For Ti2C (Fd-3m), the biaxial strain in the (001) plane is sought that brings the volume per atom to 13.61 Å³, within 0.03 Å³, using PBE calculations in VASP. The accessible settings are limited to -1.5, 0, +1.5 and +3 %.

At +3 %, the first run yields 13.78 Å³. The value so far is too high. Since stretching a crystal usually gives it more volume, the next run uses +1.5 %, which gives 13.60 Å³. The target is reached at +1.5 % with 13.60 Å³, after two runs in total. Interpolating between the runs places exactly 13.61 Å³ at about +1.58 %.